Calculations with PET-OMat-S in UPET are used to find the pressure that brings the density of HfMoSe5 (I4mm) to 3.982 g/cm³, within 0.020 g/cm³. Calculations are available only at the following settings: 0, 1, 2 and 3 GPa.

At 3 GPa, the first run yields 4.289 g/cm³.

It is known that pressure raises the density. As the value is too high, the search moves to 2 GPa and obtains 4.111 g/cm³.

A linear estimate from the last two runs points to about 1.3 GPa. The closest setting available is 1 GPa, which gives 3.992 g/cm³.

The value falls inside the tolerance around the target, 3.982 g/cm³, and the search ends.